**Selecting among crystals that contain barium by effective electron mass**

To find a crystal among 10 crystals that contain barium with an effective electron mass of 0.778 mₑ to within 0.010 mₑ, sequential LDA calculations were carried out in VASP. The calculations were carried out on structures relaxed with r2SCAN.

For each candidate, the band gap had been obtained in earlier calculations. These values are shown below.

```
candidate           band gap (eV)
Ba2SrTi3O9 (Pm)              1.93
Ba2CaWO6 (I4/m)              2.75
BaSrAs2O6 (Cm)               1.27
Ba4Y2ScSbSe10 (Cm)           1.03
Ba2CaTi3O9 (P-3m1)           1.72
BaSrTi2O6 (Pmm2)             1.88
Ba2CdSe2F2 (P-4m2)           1.68
Ba4Y2ScInSe10 (Cm)           1.35
Ba3Ga2O6 (I4/mmm)            0.83
Ba2ZrHfO6 (P4/mmm)           3.20
```

Candidates were chosen according to earlier findings for crystals that contain barium, in which a larger band gap mostly accompanied a larger effective electron mass.

The first candidate was Ba2SrTi3O9, with a calculated effective electron mass of 0.658 mₑ. The value lay below the target, and the search moved to a larger band gap. The candidate Ba2CaWO6, with a band gap of 2.75 eV, gave 0.785 mₑ. The result met the target of 0.778 mₑ within the tolerance, and this crystal was taken as the one sought.